At which biaxial strain in the (001) plane does the mean nearest-neighbour distance of ZnTe (zinc blende) come to 2.693 Å, within 0.001 Å? Calculations with PBE in VASP are used to answer this. Calculations are available only at the following settings: -1, 0, +1 and +2 %.

Starting at 0 %, the result is 2.676 Å.

The next run uses +1 % and gives 2.685 Å. This choice follows from the value so far being too low, since stretching a crystal usually moves its atoms apart.

A linear estimate from the last two runs puts the target at about +1.9 %. The closest setting available is +2 %, and it gives 2.693 Å.

This value is acceptable, being within the tolerance, and the search concludes with three runs in all.

Below, the runs set out above are listed in full, in the order in which they were made.

```json
[
  {"strain (%)": 0, "mean nearest-neighbour distance (Å)": 2.676},
  {"strain (%)": 1, "mean nearest-neighbour distance (Å)": 2.685},
  {"strain (%)": 2, "mean nearest-neighbour distance (Å)": 2.693}
]
```